**Dependence of the mean nearest-neighbour distance of Al2O3 (C2/m) on strain along [001] under uniaxial stress**

The strain along [001] under uniaxial stress at which the mean nearest-neighbour distance of Al2O3 (C2/m) reaches 1.810 Å, within 0.001 Å, is sought by calculations with PBE in SIESTA 5.4.2. No settings other than -2, -1, 0, +1 and +2 % can be used for runs.

The initial calculation is performed at 0 % and yields 1.806 Å. The value obtained so far is too low. Since stretching a crystal usually moves its atoms apart, +1 % was run next, and 1.808 Å was obtained.

A straight-line estimate through the last two points gives about +2.0 %. The nearest available setting is +2 %, and it yields 1.810 Å. The tolerance is met, and the search is concluded after three runs.